Question: at which pressure does the density of Th2BiN2 (I4/mmm) reach 9.94 g/cm³, within 0.03 g/cm³? Answered with r2SCAN calculations in the unnamed code. Only the settings 0, 1, 2 and 4 GPa are open for runs.

Initial setting 4 GPa gives 10.45 g/cm³. The last result is too high, and pressure raises the density. The next run therefore uses 2 GPa and gives 10.20 g/cm³. A straight line through the last two runs reaches the target at about -0.1 GPa. Nearest available setting: 0 GPa, giving 9.94 g/cm³. That is near enough to 9.94 g/cm³, so the search ends after three runs.